**Finding the share of Cu replaced by Ag that gives GaCu6Sn (P-6m2) the wanted longitudinal speed of sound**

Goal: find the share of Cu replaced by Ag at which the longitudinal speed of sound of GaCu6Sn (P-6m2) is 4.353 km/s, give or take 0.070 km/s. The calculations are done with PET-OMat-S in UPET. Runs can only be done at the following settings: 0, 33.3, 83.3 and 100 %.

Our first run is at 100 %, with a result of 3.057 km/s. With the first run at one end of the range and its value too low, the remaining choices all lie on one side. Running 83.3 % gives 3.196 km/s. We are closer but not yet there, so the next run goes further, to 0 %. It gives 4.371 km/s. That lands within the tolerance, so we are done after three runs. If we interpolate between the runs, the value would be exactly 4.353 km/s at about 1.3 %.